**Screening crystals of space group Pm that contain germanium by density of states near the Fermi level**

Problem: which of 10 crystals of space group Pm that contain germanium has a density of states near the Fermi level of 0.239 states/eV per atom, within 0.010 states/eV per atom? The density of states near the Fermi level is calculated with LDA in FLEUR, one candidate at a time. All structures come from an earlier relaxation with PBEsol, a different method.

Already available for every candidate is its mean atomic mass:

\begin{tabular}{lr}
\hline
candidate & mean atomic mass (u) \\
\hline
Ir4Si3Ge & 115.7 \\
Ni4Si3Ge & 49.0 \\
Pt4Si3Ge & 117.2 \\
Ti3TaSi3Ge & 60.2 \\
PdPtSiGe & 100.6 \\
ZrNiPd2Ge4 & 81.7 \\
Ni2Pt2Si3Ge & 83.1 \\
Ni3Pt3SiGe2 & 103.9 \\
Pt4SiGe3 & 128.3 \\
TiNi3Si3Ge & 47.6 \\
\hline
\end{tabular}

Among crystals of space group Pm that contain germanium, a higher mean atomic mass has mostly gone with a lower density of states near the Fermi level in earlier results, so the search uses this as a guide.

1. The first candidate is Ir4Si3Ge, with a density of states near the Fermi level of 0.452 states/eV per atom.
2. Too high. Next is Pt4SiGe3, chosen for its higher mean atomic mass of 128.3 u, and it gives 0.242 states/eV per atom.

The search therefore ends here, after two runs, with the crystal that reaches 0.239 states/eV per atom.